### Finding the pressure that gives TaNi2 (I4/mmm) a chosen volume per atom

The aim is to find the pressure that brings the volume per atom of TaNi2 (I4/mmm) to 12.91 Å³, to within 0.03 Å³. Calculations use PBE in VASP 6.6.1. The available settings are 0, 3, 6 and 9 GPa, and runs are limited to these.

A first run at 9 GPa returns 12.76 Å³. Next comes 3 GPa, chosen because pressure lowers the volume per atom and the value so far is too low. This run gives 13.08 Å³.

A straight line through the last two runs reaches the target at about 6.2 GPa. The nearest available setting is 6 GPa, which gives 12.91 Å³. This lies within the tolerance of the target, so the search ends after three runs.

The following table gives each run in turn, from first to last.

| pressure (GPa) | volume per atom (Å³) |
|---|---|
| 9 | 12.76 |
| 3 | 13.08 |
| 6 | 12.91 |